We look for the biaxial strain in the (001) plane that brings the density of TaNbO5 (P2_1/m) to 6.309 g/cm³, allowing a deviation of 0.020 g/cm³. Each run uses PET-MAD-S 1.6 in UPET 0.3.1. Runs are possible at -4.5, -3, -1.5 and 0 % and at no other setting.

Starting at 0 %, we obtain 6.046 g/cm³.
It is known that stretching a crystal usually lowers its density. Since the value so far is too low, this points the search toward −3 %, and that setting gives 6.265 g/cm³.
The result improved without reaching the target. Continuing in the same direction to −4.5 % yields 6.382 g/cm³.
Since −4.5 % and −3 % are neighbouring settings whose results enclose the target of 6.309 g/cm³, and neither result falls within the tolerance, no available setting meets the target. We report −3 %, which comes closest with 6.265 g/cm³. A straight line between the two results puts the target at about −3.6 %.